At what pressure does the volume per atom of Zr2Ir (I4/mcm) reach 19.39 Å³, to within 0.04 Å³? We answer this with calculations using PBEsol in the unnamed plane-wave code. We are restricted to the settings 0, 0.3, 0.7, 1.5, 3 and 5 GPa, and no other runs can be performed.

A first calculation at 0.3 GPa yields 19.62 Å³. So far the value is too high. Since pressure lowers the volume per atom, the next setting should lie on the side that corrects this, and we therefore try 3 GPa, which gives 19.27 Å³. If the last two results are joined by a straight line, the target falls at about 2.07 GPa. We calculate at 1.5 GPa, the available setting nearest to it, and get 19.46 Å³. No available setting meets the tolerance. The target of 19.39 Å³ lies between the results for the neighbouring settings 1.5 GPa and 3 GPa, but both miss it by too much. Of the two, 1.5 GPa comes closest, giving 19.46 Å³, and a straight-line interpolation between them places the target at about 2.05 GPa.